The question is which of 17 crystals that contain sodium has an effective hole mass of 1.190 mₑ, within 0.100 mₑ. It is answered by calculating the effective hole mass of the candidates one by one, with PBE in Quantum ESPRESSO.

Earlier calculations have provided the band gap of all candidates. They are collected in the following table.

| candidate | band gap (eV) |
|---|---|
| Na3PSe4 (P-42_1c) | 1.116 |
| KNaCl2 (P-3m1) | 4.909 |
| Na3BrCl2 (P-6m2) | 3.890 |
| NaO (Immm) | 1.878 |
| NaCNO (R3m) | 4.436 |
| NaLi7B4O10 (P1) | 4.491 |
| NaLiTaNbSe6 (R3) | 0.572 |
| NaLiH2 (P4/mmm) | 3.720 |
| KNaTa2O6 (R3) | 4.513 |
| Na2PtO3 (Fddd) | 1.469 |
| Na2Ca6BiSbO12 (R-3) | 2.049 |
| NaLiNb2S6 (R3) | 0.902 |
| NaAg4Br5 (C2/m) | 1.084 |
| NaLiTa2S6 (R3) | 1.007 |
| NaLi3I4 (Pm-3m) | 3.969 |
| Na2Li2SeS3 (P3m1) | 0.859 |
| NaLiB2O4 (C2) | 6.703 |

The choice of candidates can be guided by earlier results for crystals that contain sodium. In those, the effective hole mass was mostly larger when the band gap was larger. The calculation is first made for NaLiB2O4, giving 3.139 mₑ. This result is too high, so a crystal with a smaller band gap is chosen next: NaLiH2, whose band gap is 3.720 eV. It gives 0.701 mₑ. The next candidate is chosen with a straight line through the last two results, which meets the target at a band gap of about 4.318 eV. This is closest to NaCNO (4.436 eV), which gives 2.646 mₑ. A straight line through the last two results puts the target at a band gap of about 3.900 eV. Of the remaining candidates, Na3BrCl2 comes nearest, with 3.890 eV, and gives 1.151 mₑ. The crystal that was sought has thus been found.